The aim was to identify which of 11 films that contain lead had a minimum direct gap of 2.280 eV within 0.100 eV. Candidates were calculated one after the other with r2SCAN in VASP. The following table lists the candidates together with their mean nearest-neighbour distance, taken from earlier calculations.

```json
[
  {"candidate": "SnPbTe2(110)", "crystal structure": "P4/mmm", "film": "12.7 Å", "mean nearest-neighbour distance (Å)": 2.9959},
  {"candidate": "MgPbSeS(11-20)", "crystal structure": "P-6m2", "film": "7.9 Å", "mean nearest-neighbour distance (Å)": 2.6424},
  {"candidate": "PbSe(001)", "crystal structure": "rock salt", "film": "12.4 Å", "mean nearest-neighbour distance (Å)": 2.8586},
  {"candidate": "PbCl2(010)", "crystal structure": "Pnma", "film": "9.0 Å", "mean nearest-neighbour distance (Å)": 2.7674},
  {"candidate": "SnPb4S5(010)", "crystal structure": "Immm", "film": "11.6 Å", "mean nearest-neighbour distance (Å)": 2.6751},
  {"candidate": "Pb2TeS(11-20)", "crystal structure": "R-3m", "film": "4.4 Å", "mean nearest-neighbour distance (Å)": 2.7951},
  {"candidate": "AgPbAsS3(001)", "crystal structure": "P2_1/c", "film": "10.8 Å", "mean nearest-neighbour distance (Å)": 2.4028},
  {"candidate": "PbClF(11-20)", "crystal structure": "P6_3/mmc", "film": "4.3 Å", "mean nearest-neighbour distance (Å)": 2.4481},
  {"candidate": "PbS(11-20)", "crystal structure": "P6_3mc", "film": "4.1 Å", "mean nearest-neighbour distance (Å)": 2.6775},
  {"candidate": "CdPbTeS(11-20)", "crystal structure": "R3m", "film": "6.3 Å", "mean nearest-neighbour distance (Å)": 2.6809},
  {"candidate": "PbTe(010)", "crystal structure": "NiAs type", "film": "15.5 Å", "mean nearest-neighbour distance (Å)": 3.1512}
]
```

For films that contain lead, earlier results indicated that the minimum direct gap was mostly smaller when the mean nearest-neighbour distance was larger. The choice of candidates followed this trend.

The calculation for PbSe(001), the first candidate, yielded 1.377 eV. The value lay below the target, and the search moved to a smaller mean nearest-neighbour distance. The candidate CdPbTeS(11-20), with a mean nearest-neighbour distance of 2.6809 Å, gave 2.370 eV. The search among crystals ended here, as this candidate matched the target within the tolerance.